**Search among crystals that contain tin for a target effective electron mass**

Using SIESTA 5.4.2 and vdW-DF-cx, the effective electron mass is calculated for candidates from a set of 13 crystals that contain tin, one at a time, until a value within 0.02 mₑ of 0.23 mₑ is found. The crystal structures were relaxed beforehand with PBEsol.

Table: minimum direct gap of each candidate, taken from earlier calculations.

```json
[
  {"candidate": "ZrSnPb2O6 (P4/mmm)", "minimum direct gap (eV)": 2.411},
  {"candidate": "Al2SiSnO6 (R3)", "minimum direct gap (eV)": 2.360},
  {"candidate": "SiGeSn2O8 (I-4)", "minimum direct gap (eV)": 1.481},
  {"candidate": "Mg2SiSnN4 (I-4)", "minimum direct gap (eV)": 2.591},
  {"candidate": "BaSr2Sn3O9 (P4/mmm)", "minimum direct gap (eV)": 1.586},
  {"candidate": "Ca2TiSnO6 (P4/mmm)", "minimum direct gap (eV)": 2.507},
  {"candidate": "Si2SnO6 (C2)", "minimum direct gap (eV)": 3.569},
  {"candidate": "Ge2SnO6 (C2)", "minimum direct gap (eV)": 2.774},
  {"candidate": "HfSnO4 (P-4m2)", "minimum direct gap (eV)": 1.954},
  {"candidate": "ZnSnO3 (R32)", "minimum direct gap (eV)": 1.313},
  {"candidate": "Si3GeSn (Cm)", "minimum direct gap (eV)": 0.605},
  {"candidate": "SnC2O6 (C2)", "minimum direct gap (eV)": 3.261},
  {"candidate": "Ca2ZrSnO6 (P4/mmm)", "minimum direct gap (eV)": 3.607}
]
```

Among crystals that contain tin, a larger minimum direct gap has mostly gone with a larger effective electron mass in earlier results. The next candidate is chosen on this basis.

The first candidate is Mg2SiSnN4. Its effective electron mass is 0.26 mₑ. Above target. Selecting a smaller minimum direct gap: Ca2TiSnO6, minimum direct gap 2.507 eV, result 0.63 mₑ. Contrary to the guiding assumption, Ca2TiSnO6 gives a value further from the target. Minimum direct gap alone does not account for the result. Further candidates are calculated. To lower the result, Si3GeSn is chosen, whose minimum direct gap is smaller (0.605 eV). Its value is 0.23 mₑ. This crystal meets the criterion, which concludes the search.